Finding a crystal with a chosen ionisation energy among films with (010) faces that contain chlorine

The task is to pick from 10 films with (010) faces that contain chlorine the one whose ionisation energy comes within 0.07 eV of 5.26 eV. Calculations with PBEsol in VASP 6.6.1 are run for one candidate at a time.

For each candidate, the band gap has been calculated before, and we gather these values in the table below.

```
candidate           crystal structure                     film  band gap (eV)
AgBi2S3Cl(010)                 P2_1/m                    4.0 Å           1.52
Li4BrCl3(010)                    C2/m                    5.5 Å           4.35
K2SCl2O5(010)                       –   11 Å, S at the surface           3.45
Cu2BrCl(010)                   Pmc2_1                   13.2 Å           1.02
ZnCl2(010)                     Pna2_1                   15.6 Å           3.54
PbCl2(010)                       Pnma                    9.0 Å           3.48
KClO3(010)                     P2_1/m                    8.4 Å           5.09
Na3Ag2Cl5(010)                   Immm                    5.5 Å           2.26
Sr2Ca2H7Cl(010)                     –  14 Å, Cl at the surface           2.95
Zr3Si3N6Cl2F4(010)                  –   7 Å, Cl at the surface           2.74
```

Among films with (010) faces that contain chlorine, earlier results show that a larger band gap mostly goes with a higher ionisation energy. This trend helps us decide which candidate to try next.

First we calculate Li4BrCl3(010) and obtain an ionisation energy of 6.15 eV.

This is too high, so we turn to a crystal with a smaller band gap: Sr2Ca2H7Cl(010), whose band gap is 2.95 eV. It gives 5.43 eV.

From a linear estimate through the last two results, the target should lie at a band gap near 2.62 eV. Of the candidates still open, Zr3Si3N6Cl2F4(010) at 2.74 eV is nearest. It gives 5.89 eV.

The step to Zr3Si3N6Cl2F4(010) went against the rule of thumb and away from the target. The band gap alone does not settle the matter, so we go on. Since the result is too high, we choose AgBi2S3Cl(010), whose band gap of 1.52 eV is smaller. The calculation gives 5.43 eV.

If the last two results are joined by a straight line, the target falls at a band gap of about 1.07 eV. The remaining candidate closest to this is Cu2BrCl(010), with 1.02 eV, and we find 5.21 eV.

The result meets the condition, so this is the crystal sought, found after five runs.